At what biaxial strain in the (001) plane does the minimum direct gap of SiGe5N8 (Cc) come to 3.18 eV, within 0.02 eV? Calculations with PBEsol in the unnamed code answer this. Results are available solely for -2.4, -1.6, -0.8 and 0 %.

The search starts at 0 %, with 2.76 eV. Since the result at the extreme setting was already too low, the search continues on the one remaining side with -0.8 %, which gives 2.92 eV. By a straight line through the two latest runs, the target lies at about -2.10 %, so -2.4 % is next, giving 3.18 eV. This is within the tolerance of the target, and the search ends.